**Finding the pressure that gives La2GeI2 (R-3m) a chosen change in volume per atom**

This section looks for the pressure at which the change in volume per atom of La2GeI2 (R-3m) comes to −10.80 % (to within 0.50 %). The calculations use rev-vdW-DF2 in VASP 6.6.1. Runs are possible at 2, 4, 6 and 8 GPa and at no other settings.

The first run, at 8 GPa, gives −16.51 %.

With the first run already at an end of the range and its value too low, there was just one direction left to go. Moving that way to 4 GPa gave −10.47 %.

This is within the tolerance of the target, and the search is complete.